The question is which biaxial strain in the (110) plane gives ThAl2Au2 (P4/nmm) a density of 11.25 g/cm³, to within 0.02 g/cm³. I answered it with r2SCAN calculations in the unnamed plane-wave code. Runs are only available at -1.5, -0.75, 0, +0.75 and +1.5 %.

At 0 % the result is 11.22 g/cm³. The value is too low, and since stretching a crystal usually lowers its density, the next run uses −0.75 %. It gives 11.30 g/cm³. So the search ends without a match. Between neighbouring settings −0.75 % and 0 % the result passes 11.25 g/cm³, but neither is close enough. Best is 0 %, giving 11.22 g/cm³. Interpolating linearly, 11.25 g/cm³ would be reached at about −0.28 %.